Out of 8 crystals of space group P4mm that contain oxygen, one with a band gap of 3.0 eV is wanted, within 0.1 eV. The band gap of each candidate is calculated separately, with SCAN in VASP. Structural relaxation was done in advance with r2SCAN, and these calculations start from the relaxed structures. Each candidate's mean atomic mass is already available and is shown in the table below.

\begin{tabular}{lr}
\hline
candidate & mean atomic mass (u) \\
\hline
BaHfSnPbO6 & 73.8 \\
BaSrZrHfO6 & 59.1 \\
MgZn2CdO4 & 41.4 \\
MgCdPb2O4 & 76.9 \\
MgCdCu2O4 & 41.0 \\
BaSrTaSnO6 & 62.1 \\
ZrSnPb2O6 & 72.0 \\
MgCdGe2O4 & 43.2 \\
\hline
\end{tabular}

For crystals of space group P4mm that contain oxygen, earlier results indicate that the band gap is mostly larger where the mean atomic mass is higher. The choice of candidates follows this trend.

A first calculation for ZrSnPb2O6 gives a band gap of 2.7 eV.

That is too low. A candidate with a higher mean atomic mass is needed, so BaHfSnPbO6 (73.8 u) comes next and gives 3.1 eV.

That value is close enough to 3.0 eV, so this crystal is the one sought, found after two runs.